The strain along [010] under uniaxial stress needed for a given mean nearest-neighbour distance of GaIn2Sb2As (Imm2)

Calculations with PBE in VASP are used to find at which strain along [010] under uniaxial stress the mean nearest-neighbour distance of GaIn2Sb2As (Imm2) equals 2.6698 Å, within 0.0006 Å. Calculations are available only at 0, +0.75, +1.5 and +2.25 %.

The calculation at 0 %, the first in the series, gives 2.6576 Å.

So far the value is too low. It is known that stretching a crystal usually moves its atoms apart, and this points to +1.5 % as the next setting. The calculation there gives 2.6656 Å.

A linear estimate from the two latest runs gives about +2.29 %. Running at +2.25 %, the closest available setting, yields 2.6699 Å.

The target is reached within the tolerance, and the search finishes here.